SrTiO3 (Amm2): the strain along [100] under uniaxial stress is sought at which the volume per atom equals 12.04 Å³ within 0.01 Å³. Runs use r2SCAN in the unnamed plane-wave code. Runs are available only at -0.8, 0, +0.8 and +1.6 %.

The first run, at +0.8 %, gives 12.00 Å³.

Stretching a crystal usually gives it more volume. With the value too low, the next run uses +1.6 % and gives 12.04 Å³. The result lies within tolerance. Total: two runs.